### Finding among crystals of three elements a crystal with a given bulk modulus

Among 10 crystals of three elements, the workflow searches for one with a bulk modulus of 22.95 GPa within 3.00 GPa. The bulk modulus is obtained from PET-MAD-S 1.6 calculations in UPET, one candidate at a time.

For each candidate, the mean nearest-neighbour distance is already known from previous calculations and is listed below.

```
candidate         mean nearest-neighbour distance (Å)
In5As2P3 (C2)                                   2.574
Be5TeS4 (I-4m2)                                 2.154
LiPSe2 (Cc)                                     2.374
Al3Ga2As5 (R3m)                                 2.456
CdHg2Te3 (P3m1)                                 2.841
Al2CuAu (P2_1/m)                                2.497
GeSn14C (F-43m)                                 2.603
Si3Ge4Pb (Pm)                                   2.448
Ti3InN4 (Pm-3m)                                 2.180
Cd4TeSe3 (Pmm2)                                 2.683
```

Among crystals of three elements, a larger mean nearest-neighbour distance has mostly gone with a lower bulk modulus in earlier results. This trend guides the choice of candidates.

The first crystal to be calculated is Be5TeS4, and the result is 87.48 GPa. Since the value is too high, a candidate with a larger mean nearest-neighbour distance is chosen next. This is LiPSe2, whose mean nearest-neighbour distance is 2.374 Å, and its result is 21.28 GPa. This value matches 22.95 GPa within the tolerance, so this crystal is the one that was looked for.